In this example we search for a value of the pressure. At that value, the lattice parameter c of WSeS (P-6m2) should be 24.00 Å, give or take 0.04 Å. We use PET-OMAD-S+D3(BJ) in UPET 0.3.1 for every run. Keep in mind that only a few settings are available. They are 0, 1.5, 3 and 4.5 GPa.

We begin at 0 GPa. The first run gives 24.28 Å. The current value is too high. Here the physics helps, since pressure usually shortens the lattice parameters. The next setting is therefore 1.5 GPa. It gives 23.98 Å. That is what we wanted. The target of 24.00 Å is reached within the tolerance, and the search ends after two runs.